In this section I try to find which of 11 crystals of space group Amm2 has a volume per atom of 14.109 Å³ to within 0.500 Å³, calculating the volume per atom of one candidate after another with PET-OMAD-S in UPET. For each candidate, the mean atomic mass is already known, as shown in the table below.

\begin{tabular}{lr}
\hline
candidate & mean atomic mass (u) \\
\hline
ZnCd3TeSe2S & 90.0 \\
Ba2HfTiO6 & 59.7 \\
Ga4Sb3As & 89.9 \\
Mg4TeSe2S & 51.9 \\
TaCuS3 & 68.1 \\
KLaHf2O6 & 63.1 \\
V3B2C & 31.1 \\
Si15C & 27.1 \\
CuBiS2 & 84.2 \\
AlIn3Sb4 & 107.3 \\
Al3Ga3As2N4 & 41.3 \\
\hline
\end{tabular}

Among crystals of space group Amm2, previous results suggest that when the mean atomic mass is higher, the volume per atom is mostly larger too, so this relation was used to select candidates.

The search begins with TaCuS3, for which the calculation gives 17.042 Å³. This is too high, so the next candidate should have a lower mean atomic mass: Ba2HfTiO6, with a mean atomic mass of 59.7 u, which gives 13.654 Å³. This value is sufficiently close to the target, so this crystal is the one the search was aiming for.